This section seeks the pressure that brings the change in volume per atom of MgSe (rock salt) to −4.151 %, within 0.300 %. The calculations are done with PBEsol in CP2K. Only the settings 1.5, 3, 4.5 and 6 GPa were available for the runs.

The first run, at 6 GPa, gives −7.914 %.

Because the opening run already used the outermost setting and came out too low, the search could move in one direction only. The next run used 3 GPa, with the result −4.349 %. Here the tolerance is met, and the search stops after two runs in total.